Goal: among 14 films that contain sulfur, a crystal with a work function of 4.582 eV (within 0.090 eV). Each candidate was run singly with r2SCAN in VASP. The mean nearest-neighbour distance of each candidate was already known from earlier calculations:

| candidate | crystal structure | film | mean nearest-neighbour distance (Å) |
|---|---|---|---|
| TiMo2S4(010) | C2/m | 4.7 Å | 2.339 |
| ThS(110) | rock salt | 4.0 Å | 2.845 |
| ScS(110) | rock salt | 7.3 Å | 2.539 |
| Ni3S2(0001) | R32 | 4.7 Å | 2.175 |
| ZnNiS4(010) | P2_1/c | 8.6 Å | 2.166 |
| NiS(11-20) | NiAs type | 3.4 Å | 2.211 |
| ZrSiS(100) | P4/nmm | 12.4 Å | 2.571 |
| ZnCuTeS(11-20) | R3m | 5.7 Å | 2.308 |
| YTi2S4I(101) | P4/mmm | 4.1 Å | 2.414 |
| Zr2CS(11-20) | P6_3/mmc | 5.1 Å | 2.330 |
| NiSbS(001) | P2_13 | 5.9 Å | 2.340 |
| ReMoTe2S2(110) | Imm2 | 5.0 Å | 2.474 |
| NbS(11-20) | WC type | 8.2 Å | 2.486 |
| OsS2(100) | Pnnm | 18.0 Å | 2.279 |

Earlier results for films that contain sulfur showed that those with a larger mean nearest-neighbour distance mostly had a smaller work function. This guided the choice of candidates.

First candidate: Ni3S2(0001). Its work function came out as 5.385 eV.

To bring the value down toward the target, a larger mean nearest-neighbour distance was tried: NiSbS(001), at 2.340 Å, which gave 4.686 eV.

Since the value was too high, the next candidate needed a larger mean nearest-neighbour distance. YTi2S4I(101), at 2.414 Å, was run and gave 4.544 eV.

The value fell within the tolerance, so the search ended with this crystal.